## A search for elastic constant C12 among crystals of the CsCl type that contain silver

Here we search 12 crystals of the CsCl type that contain silver for an elastic constant C12 of 44.9 GPa, to within 2.0 GPa. Each candidate is calculated in turn with MACE-MPA-0, using MACE. Each candidate's volume per atom is available from earlier work, summarised here:

```
candidate  volume per atom (Å³)
AgSn                       22.9
InAg                       21.3
ScAg                       20.4
AgPb                       24.8
YAg                        24.4
ZnAg                       16.1
CdAg                       19.4
CuAg                       15.1
TiAg                       17.8
MgAg                       18.5
LiAg                       16.1
LuAg                       22.7
```

The choice is guided by a trend seen earlier for crystals of the CsCl type that contain silver: those with a larger volume per atom tend to have a lower elastic constant C12.

The search opens with AgSn, and the result is 51.3 GPa. The result is above the target. Moving to a larger volume per atom, we try YAg (24.4 Å³), which gives 46.1 GPa. That is a match, which ends the search after two runs.